**Crystals that contain phosphorus with a prescribed band gap**

This entry seeks, among 9 crystals that contain phosphorus, one with a band gap of 1.85 eV, within 0.04 eV. The band gap is calculated for one candidate at a time with r2SCAN+D3(BJ)-ATM in the unnamed code. The geometries used here come from an earlier relaxation with PBE.

The mean atomic mass of each candidate is already known:

```
candidate	structure	mean atomic mass (u)
Al7Ga2InP10	Pm	37.6
Ga5As4P	R3m	67.9
Ga3As2P	Imm2	65.0
TaSbP4O10	Pc	36.7
AlGaIn3P5	Pm	59.6
Al4GaP5	R3m	33.3
Al2GaIn2P5	Pm	50.8
Al2Ga3AsP4	R3m	46.2
GaIn4P5	R3m	68.4
```

Among crystals that contain phosphorus, a higher mean atomic mass has mostly gone with a smaller band gap in earlier results, and the search uses this to choose.

GaIn4P5 comes first. Its band gap is 0.74 eV. The value is below the target. A candidate with a lower mean atomic mass, Al4GaP5 at 33.3 u, gives 1.87 eV. With this result, the crystal sought has been found, and the search stops after two runs.